### Value of the share of F replaced by O for a chosen lattice parameter c in AgBF5 (P4/n)

The lattice parameter c of AgBF5 (P4/n) should reach 3.9931 Å, within 0.0060 Å. The share of F replaced by O needed for this is found from PET-MAD-S 1.6 calculations in UPET 0.3.1. Calculations are available only at the following settings: 0, 2.5, 5 and 10 %.

The search begins at 5 %, with a result of 3.9655 Å. The result lies below the target, and one run cannot show which way to move. The run at 0 % gives 4.0187 Å. By a linear estimate, the target lies at about 2.4 %. The next run uses the nearest available setting, 2.5 %, and gives 3.9893 Å. The target of 3.9931 Å is thus met within the tolerance, and the search stops here.